# Biaxial strain in the (110) plane needed for a target band gap in K2NaAlF6 (Fm-3m)

The question is which biaxial strain in the (110) plane brings the band gap of K2NaAlF6 (Fm-3m) to 9.08 eV, within 0.02 eV. It is answered with HSE06@PBE in GPAW. The structures used here come from an earlier relaxation with PBEsol. The data set covers 0, +1, +2 and +3 % and no other settings.

At 0 %, the first run gives 9.41 eV. The first result, from an end setting, was too high. Settings on one side are all that is left. We try +2 % next. The result is 9.20 eV.

A straight line through the last two runs reaches the target at about +3.1 %. The nearest available setting is +3 %. It gives 9.09 eV. The result is within the tolerance, so no further run is needed.

All runs from this search are listed below in the order they were made.

```
strain (%),band gap (eV)
0,9.41
2,9.20
3,9.09
```